**Search over share of Cd replaced by Mg for a given mean nearest-neighbour distance of Cd4Te2SeS (Pmm2)**

At which share of Cd replaced by Mg does the mean nearest-neighbour distance of Cd4Te2SeS (Pmm2) come to 2.624 Å, within 0.003 Å? Calculations with PBEsol in VASP are used to answer this. No runs can be made at settings other than 0, 25, 50, 75 and 100 %.

The search begins at 75 %, which gives 2.583 Å. The result lies below the target. With only one run the trend is unknown, so 50 % is tried next and gives 2.600 Å. A straight line through the last two runs reaches the target at about 15 %. The nearest available setting is 25 %, which gives 2.625 Å. This is within the tolerance, and the search ends here.